Calculations with rev-vdW-DF2 in CP2K are used to search 8 crystals with the Heusler structure that contain palladium for one with a density of states near the Fermi level of 0.51 states/eV per atom, within 0.01 states/eV per atom. Only one candidate is calculated at a time.

Earlier calculations give the mean nearest-neighbour distance of the candidates, which is tabulated below.

| candidate | mean nearest-neighbour distance (Å) |
|---|---|
| LiMgPd2 | 2.677 |
| ScInPd2 | 2.838 |
| Hf2ZnPd | 2.865 |
| ScGaPd2 | 2.753 |
| Sc2ZnPd | 2.867 |
| ScAlPd2 | 2.753 |
| LiPd2Sn | 2.764 |
| LiPd2Sb | 2.776 |

Earlier results for crystals with the Heusler structure that contain palladium show a tendency for a larger mean nearest-neighbour distance to go with a higher density of states near the Fermi level, and this tendency guides the search.

LiPd2Sb is calculated first. The result is 0.44 states/eV per atom. A value below the target calls for a crystal with a larger mean nearest-neighbour distance. The choice falls on ScInPd2 (2.838 Å), which yields 0.51 states/eV per atom. The search is concluded here, as this crystal gives the required value.